# Search of crystals of space group F-43m for a given density

Target: a density of 11.733 g/cm³ within 0.300 g/cm³, among 11 crystals of space group F-43m. Each candidate is calculated in turn with SevenNet-l3i5 in SevenNet 0.13.0. The mean atomic mass of each candidate is already known:

| candidate | mean atomic mass (u) |
|---|---|
| BaSrHfSnO6 | 61.8 |
| Li2GaPt | 69.7 |
| BaSrLiReO6 | 51.4 |
| GaNiCuAu | 97.2 |
| LiZr4CuS8 | 49.4 |
| LiTi4CuS8 | 37.0 |
| LiHf4CuS8 | 74.4 |
| TaNb2W | 137.7 |
| ZnCoRuGe | 74.5 |
| Li2PdSb | 60.5 |
| LiMgPtSn | 86.3 |

The choice is guided by earlier results for crystals of space group F-43m: where the mean atomic mass is higher, the density is mostly higher as well.

First candidate: LiTi4CuS8, giving 3.357 g/cm³. Too low, hence a higher mean atomic mass. GaNiCuAu, at 97.2 u, gives 11.612 g/cm³. The value falls inside the tolerance, so the search stops with this crystal.